### Target net spin moment per atom in crystals that contain bismuth

The target is a net spin moment per atom of 0.073 μB, within 0.010 μB. The candidates are 12 crystals that contain bismuth. They are calculated one after the other with PBE+D3(BJ) in GPAW.

Earlier calculations give the mean nearest-neighbour distance for each candidate. The values are listed below.

| candidate | structure | mean nearest-neighbour distance (Å) |
|---|---|---|
| VBiAs2Cl2 | Pm | 2.49 |
| VBiSe2O2 | P-6m2 | 2.50 |
| VBiAs2Cl2 | P-6m2 | 2.79 |
| VBiSe4 | Cm | 2.55 |
| VBi2SbI2 | P-6m2 | 3.03 |
| VBiS4 | P-6m2 | 2.57 |
| VBiTe4 | P2/m | 2.75 |
| VBiSe4 | P-6m2 | 2.71 |
| VBiTe4 | P-6m2 | 2.92 |
| VBiSe4 | P2/m | 2.56 |
| VBiTe4 | Pmn2_1 | 2.75 |
| VBiS4 | P2/m | 2.42 |

The choice is guided by earlier results. For crystals that contain bismuth, a larger mean nearest-neighbour distance mostly means a larger net spin moment per atom. VBiSe4 (P-6m2) is calculated first and gives 0.166 μB. Too high. Next comes VBiSe4 (Cm), whose mean nearest-neighbour distance is smaller at 2.55 Å. Its result is 0.038 μB. A straight line through the two latest results hits the target at a mean nearest-neighbour distance of roughly 2.59 Å. The best match left is VBiS4 (P-6m2) with 2.57 Å. Its value is 0.134 μB. This is too high. The next candidate should have a smaller mean nearest-neighbour distance. VBiSe4 (P2/m), at 2.56 Å, gives 0.069 μB. This crystal meets the target. No further candidates are needed.